The question here is which of 12 crystals that contain gallium has a maximum zone-centre phonon frequency without LO shift of 207.64 cm⁻¹, within 20.00 cm⁻¹. The maximum zone-centre phonon frequency without LO shift is calculated one candidate at a time with PET-OMAD-S in UPET.

The following table lists the candidates together with their known mean atomic mass.

| candidate | mean atomic mass (u) |
|---|---|
| GaInO3 (P6_3/mmc) | 46.51 |
| GaB2N3 (Imm2) | 22.23 |
| Ga2Cd3Pt3 (Pmm2) | 132.74 |
| Ga2InN3 (P3m1) | 49.38 |
| GaAuBrN (R3m) | 90.15 |
| Ga2CuSiN4 (P-6m2) | 35.89 |
| Ga5BP2N4 (P3m1) | 39.78 |
| LiGaSe2 (R3m) | 58.65 |
| YAl2Ga3N6 (P3m1) | 36.34 |
| Ga2HgS4 (I-4) | 66.90 |
| GaCuC (half-Heusler) | 48.43 |
| CaLi3GaTe4 (P-43m) | 71.22 |

For crystals that contain gallium, previous results indicate that the maximum zone-centre phonon frequency without LO shift is mostly lower where the mean atomic mass is higher. This trend is used to choose candidates.

For GaInO3, the first crystal calculated, the result is 643.16 cm⁻¹. This is too high, so a crystal with a higher mean atomic mass is next: GaAuBrN, whose mean atomic mass is 90.15 u. It gives 661.58 cm⁻¹. Contrary to the rule of thumb, GaAuBrN lies further from the target than before. So the mean atomic mass does not decide alone, and we go on. Since the value is too high, the next candidate is Ga2Cd3Pt3, with a higher mean atomic mass of 132.74 u. Its result is 206.86 cm⁻¹. This crystal therefore meets the requirement, which completes the search.